I looked for the biaxial strain in the (0001) plane that gives ScInN2 (R-3m) a density of 6.406 g/cm³, allowing 0.010 g/cm³ either way. The calculations use r2SCAN in the unnamed plane-wave code. The available runs cover -1, 0, +1 and +2 % and nothing in between.

At +2 % the result is 6.309 g/cm³. At this point the value was too low, and it is known that stretching a crystal usually lowers its density. Following that, I tried +1 %, which gave 6.403 g/cm³. This result meets the target within the tolerance, and two runs were enough.